Target: a change in volume per atom of -2.3 %, within 0.2 %. Candidates: 14 silver-doped crystals. Method: r2SCAN in the unnamed plane-wave code, one calculation at a time.

Earlier calculations give the distance to the site's neighbours of each candidate:

| candidate | crystal structure | defect | mean distance to neighbours (Å) |
|---|---|---|---|
| CuBSe2 | I-42d | Ag-doped, cell of 40 atoms | 2.5358 |
| BaCu2O2 | I4_1/amd | Ag-doped, cell of 30 atoms | 2.0839 |
| LaAu | Cmcm | Ag-doped, −0.5% biaxial strain in the (001) plane, cell of 24 atoms | 3.1919 |
| InGaZnO4 | R3m | Ag-doped, cell of 28 atoms | 2.2083 |
| TiZnO3 | R-3 | Ag-doped, cell of 40 atoms | 2.2362 |
| Pt3Ru2 | R-3m | Ag-doped, cell of 35 atoms | 2.8006 |
| MgS | P6_3mc | Ag-doped, cell of 32 atoms | 2.5248 |
| Bi | R-3m | Ag-doped, cell of 32 atoms | 3.1861 |
| ZnHg2Te3 | C2 | Ag-doped, cell of 24 atoms | 2.7212 |
| BaYCuS3 | Cmcm | Ag-doped, cell of 36 atoms | 2.5256 |
| Zn2GaCuS4 | I-42m | Ag-doped, cell of 32 atoms | 2.4731 |
| ZrWMo2Si4 | Pmm2 | Ag-doped, cell of 32 atoms | 2.5827 |
| MnPt5P | P4/mmm | Ag-doped, cell of 28 atoms | 2.5804 |
| Mg3Zn5O8 | Cm | Ag-doped, cell of 32 atoms | 2.2079 |

Earlier results for silver-doped crystals show a trend. Those with a larger distance to the site's neighbours mostly have a smaller change in volume per atom. This guides the choice.

1. Start with Ag-doped ZrWMo2Si4. Result: 0.2 %.
2. The result is above the target. So the next pick is Ag-doped Bi, with a larger distance to the site's neighbours of 3.1861 Å. It gives -2.3 %.

The result is within the tolerance. The search ends with this crystal.